### Tuning the band gap of YAlO3 (cubic perovskite) by pressure

The question here is the pressure at which the band gap of YAlO3 (cubic perovskite) comes to 2.928 eV, within 0.004 eV. It is answered by calculations with PBE in ABINIT 10.8.3. Calculations can be done at 0, 5, 10 and 15 GPa and at no other setting.

A first calculation at 5 GPa yields 2.900 eV. With the value too low and the direction unknown after one run, the next run is at 10 GPa. It yields 2.926 eV. This is within the tolerance, and the search ends.